# Screening crystals that contain titanium for a target shear modulus

Among 16 crystals that contain titanium, we look for one whose shear modulus equals 28.53 GPa, within 4.00 GPa, calculating one candidate after another with PET-OMat-S in UPET 0.3.1. Earlier calculations provide the following values of the volume per atom for the candidates.

```
candidate	structure	volume per atom (Å³)
HfTi3C4	C2/m	10.8
TiSiO4	Cmmm	9.4
Zr2TiNiSi4	Pm	15.6
Ti3Al6Ni2W	P2/m	14.7
TiO2	rutile	10.7
ZrTi2CrC4	C2/m	10.5
Zr3HfTi2N6	Cm	11.3
TiVMnRu	P4mm	13.3
TiVSi4	F222	13.5
TiGeSnC	P3m1	19.0
TiTa3P4	Pm-3m	16.0
HfTiV2Mo8	Pmm2	16.9
ZrHfTiMoO8	P2	13.5
TiNbAl2Ni4	R-3m	13.1
ZrHf2Ti2N5	R3m	11.0
Ti3TaMn4	C2/m	13.6
```

For crystals that contain titanium, earlier results indicate that the volume per atom and the shear modulus mostly move in opposite directions. The search therefore picks candidates by their volume per atom. The first candidate is TiTa3P4, with a shear modulus of 74.32 GPa. The result lies above the target. We move to a larger volume per atom and take TiGeSnC (19.0 Å³), which yields 26.60 GPa. That identifies the crystal in question, which ends the search after two runs.